Among 12 crystals of space group Pm-3n, I looked for one with a linear thermal expansion coefficient at 300 K of 7.5 ×10⁻⁶/K within 0.2 ×10⁻⁶/K, calculating the linear thermal expansion coefficient at 300 K with PBEsol in VASP for one candidate at a time.

The following table gives the previously calculated Debye temperature for each candidate.

| candidate | elastic Debye temperature (K) |
|---|---|
| AlMo3 | 519.26 |
| V3Pt | 440.01 |
| Zr3Sn | 285.35 |
| V3Sb | 456.84 |
| V3Ir | 489.89 |
| Mo3Si | 538.09 |
| Ta3Sb | 310.70 |
| Al3Pt | 342.97 |
| V3Au | 375.34 |
| Ti3Hg | 388.40 |
| Nb3Rh | 407.34 |
| Mo3Ge | 483.45 |

I chose candidates using a trend seen in earlier results for crystals of space group Pm-3n: those with a higher Debye temperature mostly have a smaller linear thermal expansion coefficient at 300 K.

I began with AlMo3 and found a linear thermal expansion coefficient at 300 K of 5.8 ×10⁻⁶/K. This is too low, so I turned to a crystal with a lower Debye temperature: Mo3Ge, whose Debye temperature is 483.45 K. It gave 6.3 ×10⁻⁶/K. A linear estimate from the last two results places the target near a Debye temperature of 397.51 K. The nearest remaining candidate is Ti3Hg, with 388.40 K, which gave 9.8 ×10⁻⁶/K. A straight line through the last two results puts the target at a Debye temperature of about 450.86 K. Of the remaining candidates, V3Sb comes closest, at 456.84 K, and it gave 8.1 ×10⁻⁶/K. The search did not yield a crystal with the target value of 7.5 ×10⁻⁶/K. From the trend in my results and the rule I followed, the Debye temperature of such a crystal should lie between 456.84 K and 483.45 K, but no candidate that I have not yet computed falls there. The closest was V3Sb, with 8.1 ×10⁻⁶/K.